One at a time, 14 crystals of space group R-3m are calculated with LDA in Quantum ESPRESSO 7.5 until one gives a minimum direct gap of 1.03 eV within 0.10 eV. Before the present calculations, each structure was relaxed with PBEsol. Known values of mean atomic mass for all candidates are given in the following table.

\begin{tabular}{lr}
\hline
candidate & mean atomic mass (u) \\
\hline
Zr3Hf2O10 & 52.7 \\
K4TaInCl12 & 48.8 \\
RbScO2 & 40.6 \\
CdPbS2 & 95.9 \\
BaP2C & 52.8 \\
YSc2Al2N5 & 30.3 \\
InAgO2 & 63.7 \\
Sr2AsBr & 82.5 \\
SrCN2 & 31.9 \\
Cs2O & 93.9 \\
Pb2TeSe & 155.2 \\
CsRbH2 & 55.1 \\
InAlN2 & 42.5 \\
SiGe & 50.4 \\
\hline
\end{tabular}

Guided by earlier results for crystals of space group R-3m, in which a higher mean atomic mass mostly accompanies a smaller minimum direct gap, the search picks candidates accordingly. First in line is Zr3Hf2O10, with a minimum direct gap of 3.64 eV. Since the value is too high, CdPbS2 is tried next, having a higher mean atomic mass of 95.9 u. It yields 1.01 eV. With this, the crystal sought is found after two runs.